### Finding a crystal with a wanted density among crystals of space group Pm

We calculate the density of 13 crystals of space group Pm with PBEsol in VASP, one candidate at a time, until one comes within 0.300 g/cm³ of 8.847 g/cm³.

We already have the mean atomic mass of all candidates. Here it is:

\begin{tabular}{lr}
\hline
candidate & mean atomic mass (u) \\
\hline
NiPd2PtSiGe3 & 89.1 \\
Y7InO12 & 46.5 \\
CuAg5Bi2 & 127.6 \\
Cs2Mg2I3Cl3 & 80.1 \\
AlGa7Sb4As4 & 81.4 \\
Hf3NbAlSi3 & 92.5 \\
NaCuH2O2 & 20.1 \\
Ti2TaPd3Si2Ge & 80.5 \\
Sc6AlIn3N10 & 39.1 \\
Al5Co3 & 39.0 \\
ZnCd2HgSe3S & 95.0 \\
Na3LiScNbN4 & 27.0 \\
NiPd3Si3Ge & 66.9 \\
\hline
\end{tabular}

The search draws on a trend seen in earlier results for crystals of space group Pm: a higher mean atomic mass mostly comes with a higher density. First up is Sc6AlIn3N10. The calculation gives a density of 5.720 g/cm³. Below target. Going to a higher mean atomic mass, we calculate Ti2TaPd3Si2Ge (80.5 u) and get 9.020 g/cm³. This crystal meets the target within the tolerance. The search took two runs in total.